Among 12 crystals that contain oxygen, one with a transverse speed of sound of 5.2 km/s, within 0.1 km/s, is sought. Calculations with PBEsol in Quantum ESPRESSO are run one candidate at a time.

The table below shows the volume per atom for each candidate. The values come from earlier calculations.

| candidate | volume per atom (Å³) |
|---|---|
| CaTa2O6 (P-31m) | 13.2 |
| Ti2SiSnO8 (Pmmm) | 10.3 |
| SrTiAl2O6 (P4/mmm) | 9.8 |
| LiInO2 (P4_12_12) | 13.4 |
| NaTi2BiO6 (P4mm) | 12.2 |
| Mg2TiGeO6 (R3) | 10.0 |
| CaCuO2 (P4/mmm) | 11.5 |
| BaWO4 (I4_1/a) | 16.6 |
| Na2TaNbO6 (P4/mmm) | 12.2 |
| LiNbO3 (P6_3) | 9.9 |
| Ba2ZrSnO6 (P4/mmm) | 14.4 |
| VGaO4 (Cmcm) | 11.5 |

For crystals that contain oxygen, earlier results link the volume per atom and the transverse speed of sound. A larger volume per atom mostly means a lower transverse speed of sound. The choice of candidates follows this rule. For Mg2TiGeO6, the first candidate, the calculated transverse speed of sound is 4.5 km/s. Since the value is too low, we move to a smaller volume per atom. The candidate is SrTiAl2O6 (9.8 Å³), which gives 5.1 km/s. This matches the target of 5.2 km/s. The search stops with this crystal.